In this part I wanted to find out at which biaxial strain in the (001) plane the density of MgZn2CdO4 (Cm) reaches 5.171 g/cm³, within 0.009 g/cm³. To answer this I ran calculations with PBE in Quantum ESPRESSO 7.5. The settings available to me were -2, -1, 0, +1 and +2 %, and no others.

I began with a run at 0 %, which gave 5.145 g/cm³. The value so far was too low. Since stretching a crystal usually lowers its density, I moved to −2 %, which gave 5.242 g/cm³.

A linear estimate from the last two runs put the target at about −0.5 %. I could not use that value exactly, so I ran −1 % instead and obtained 5.192 g/cm³. Neither −1 % nor 0 % gives a result within the tolerance of the target, although the target of 5.171 g/cm³ lies between their results and the two settings are neighbours. The best I could get was 5.192 g/cm³ with −1 %. A straight line between the two results reaches the target at roughly −0.6 %.